Among 10 crystals that contain hafnium I want to find one with a Drude plasma energy of 7.11 eV, within 0.20 eV. The Drude plasma energy is computed with PBEsol in VASP 6.6.1 for one candidate after another.

For each candidate the volume per atom is already available from earlier calculations. I list them here.

```
candidate   structure  volume per atom (Å³)
HfMoC            P3m1                  13.8
ZrHfCN         P4/mmm                  12.0
Zr2HfCN2         P3m1                  12.0
HfNbSi           P3m1                  18.5
Hf2TiSi3        P-3m1                  17.6
HfNb2CN2        P-3m1                  11.0
Hf2TiN3          Immm                  10.7
Hf2NbC2N         P3m1                  11.6
HfRh3      Cu3Au type                  14.7
Hf2C        CdI2 type                  16.0
```

Within crystals that contain hafnium, earlier results point to a trend: the volume per atom and the Drude plasma energy mostly move in opposite directions. I choose the next candidate with this in mind. My first choice is Hf2TiSi3, with a result of 2.57 eV. The value falls short, so I look for a smaller volume per atom and pick HfNb2CN2, at 11.0 Å³. Its result is 7.24 eV. This is close enough to the target of 7.11 eV, so I stop here with this crystal after two runs.